I looked for the biaxial strain in the (111) plane at which CsSnI3 (cubic perovskite) has a band gap of 1.024 eV, within 0.006 eV. The runs used B3PW91 in PySCF. The structures were relaxed first, with PBEsol. These calculations used them as they were. We can only run it at -2.4, -1.6, -0.8 and 0 %.

First I tried 0 %. The result was 1.135 eV.

My first run was at an end of the range. The value came out too high. That leaves settings on one side only, so I moved to -1.6 %. It gives 1.063 eV.

Drawing a straight line through the last two points gives about -2.47 %. The closest I could run was -2.4 %, which gave 1.023 eV.

So -2.4 % does it, with 1.023 eV. In total I needed three runs.